Selecting from crystals of four elements by density

Target: a density of 3.04 g/cm³ ± 0.10 g/cm³, sought among 9 crystals of four elements. Each candidate is a separate PBE+D3(BJ) calculation in VASP 6.6.1.

Each candidate's mean atomic mass, known in advance, is as follows.

| candidate | mean atomic mass (u) |
|---|---|
| LaNbN2Cl2 (R3m) | 55.1 |
| Al2B4SbN5 (Amm2) | 24.1 |
| AlGa2BAs4 (Pm) | 59.6 |
| TaNbW2Se8 (P-6m2) | 106.1 |
| Re2Mo2Te5S3 (Pm) | 108.2 |
| ZrTiTeSe3 (Pm) | 83.9 |
| VWSeS3 (P3m1) | 68.3 |
| GaIn3Te2Se2 (P3m1) | 103.4 |
| ZrHf2Te2Se4 (C2/m) | 113.3 |

The choice was guided by earlier results for crystals of four elements: where the mean atomic mass is higher, the density is mostly higher as well.

First candidate: VWSeS3, 6.49 g/cm³. As the result exceeds the target, the next candidate has a lower mean atomic mass. Al2B4SbN5 (24.1 u) yields 3.03 g/cm³. This crystal is therefore the one sought, and the search ends here.